Pressure needed to reach a target lattice parameter c in NbW (Cmmm)

Using SCAN in VASP, we determine at which pressure the lattice parameter c of NbW (Cmmm) comes to 4.5113 Å, within 0.0030 Å. The data set covers the settings 0, 3, 6, 9 and 12 GPa and no others.

The first run, at 0 GPa, gives 4.5591 Å.

The value so far is too high. Since pressure usually shortens the lattice parameters, the next setting to try is 3 GPa, which gives 4.5424 Å.

Drawing a straight line through the last two points gives about 8.6 GPa for the target. The nearest setting we can use is 9 GPa. It gives 4.5101 Å.

This is close enough to 4.5113 Å to stop, after three runs in total.